The task is to find, among 13 crystals of four elements, a crystal whose transverse speed of sound is 2.36 km/s within 0.10 km/s. Each candidate is calculated in turn with PET-OMat-S, using UPET. The mean nearest-neighbour distance of every candidate is already known from earlier calculations. The table lists these values.

```json
[
  {"candidate": "V2Mo8Si3Ge3 (C2)", "mean nearest-neighbour distance (Å)": 2.53},
  {"candidate": "ZnPbSeS (R3m)", "mean nearest-neighbour distance (Å)": 2.51},
  {"candidate": "K2TiWO6 (P4/mmm)", "mean nearest-neighbour distance (Å)": 2.10},
  {"candidate": "MnFeCoNi (P4mm)", "mean nearest-neighbour distance (Å)": 2.46},
  {"candidate": "AlB3As2P2 (Cm)", "mean nearest-neighbour distance (Å)": 2.07},
  {"candidate": "CrMoCN (P-6m2)", "mean nearest-neighbour distance (Å)": 2.08},
  {"candidate": "YSc4InN6 (Cm)", "mean nearest-neighbour distance (Å)": 2.26},
  {"candidate": "HfTi2CrN4 (Cmmm)", "mean nearest-neighbour distance (Å)": 2.13},
  {"candidate": "ScFe2RuO6 (R3)", "mean nearest-neighbour distance (Å)": 2.01},
  {"candidate": "Zn6TeSe4S (P3m1)", "mean nearest-neighbour distance (Å)": 2.47},
  {"candidate": "CoNiPCl (P3m1)", "mean nearest-neighbour distance (Å)": 2.21},
  {"candidate": "GaIn6SbAs6 (R3m)", "mean nearest-neighbour distance (Å)": 2.65},
  {"candidate": "LiCrSeS (Cm)", "mean nearest-neighbour distance (Å)": 2.51}
]
```

Earlier results for crystals of four elements show that those with a larger mean nearest-neighbour distance mostly have a lower transverse speed of sound. This guides the choice of the next candidate. First comes K2TiWO6, whose transverse speed of sound is 4.47 km/s. This is too high, so the next candidate has a larger mean nearest-neighbour distance: Zn6TeSe4S, at 2.47 Å. It gives 2.31 km/s. This crystal is the one sought, and the search ends.